### Which of the films with (10-10) faces has the wanted electron affinity?

This example searches 13 films with (10-10) faces for an electron affinity of 3.909 eV, within 0.080 eV. Using GPAW with PBEsol, we calculate the candidates one by one.

The table below lists the band gap of each candidate, taken from earlier calculations.

```
candidate	crystal structure	film	band gap (eV)
RbZnBr3(10-10)	P6_3/mmc	12.7 Å	3.19
BeS(10-10)	wurtzite	8.9 Å	3.35
BaCl2(10-10)	P-62m	13.9 Å	4.61
CdS(10-10)	NiAs type	6.6 Å	0.87
AlN(10-10)	wurtzite	10.8 Å	2.69
ZnSe(10-10)	wurtzite	10.3 Å	1.69
GeSn(10-10)	wurtzite	11.2 Å, H-capped	0.44
K2Sn2SbAs(10-10)	–	7 Å, Sb at the surface	0.32
Pb6SeS5(10-10)	P-3m1	7.3 Å	0.89
ZnS(10-10)	P6_3mc	7.7 Å	0.97
CdPbS2(10-10)	R-3m	6.9 Å	1.14
CsICl2(10-10)	R-3m	5.4 Å	2.02
Sc2InN3(10-10)	P-3m1	8.4 Å	0.26
```

For films with (10-10) faces, a larger band gap has mostly gone together with a smaller electron affinity in earlier results. We use this to decide which candidate to try.

1. The search starts with Pb6SeS5(10-10), which gives 4.223 eV.
2. Too high. ZnSe(10-10), with a larger band gap of 1.69 eV, comes next. It yields 3.970 eV.

That is close enough to 3.909 eV, and the search ends with this crystal.